Searching crystals of space group R3m for a target minimum direct gap

The task is to find, among 10 crystals of space group R3m, a crystal whose minimum direct gap is 2.7 eV within 0.1 eV. Calculations with LDA in SIESTA treat one candidate after another. Before these calculations, the crystal structures had been relaxed with PBEsol. The table below gives the known mean atomic mass of every candidate.

| candidate | mean atomic mass (u) |
|---|---|
| Al3In2AsP4 | 51 |
| ScZnInO4 | 41 |
| SiC | 20 |
| Ga4InP5 | 55 |
| Al3Ga4N7 | 33 |
| K2TaNbO6 | 45 |
| Zn8TeSe7 | 75 |
| Rb2TeI3Cl3 | 87 |
| AlGa4P5 | 46 |
| Y2Ni2BiSb | 104 |

Earlier results for crystals of space group R3m show that those with a higher mean atomic mass mostly have a smaller minimum direct gap. This guides the choice among the candidates. The first candidate is Al3Ga4N7, with a minimum direct gap of 2.5 eV. The result is below the target. We turn to SiC, whose mean atomic mass is lower at 20 u, and obtain 2.8 eV. With a value this close to the target of 2.7 eV, this crystal is the answer, found after two runs.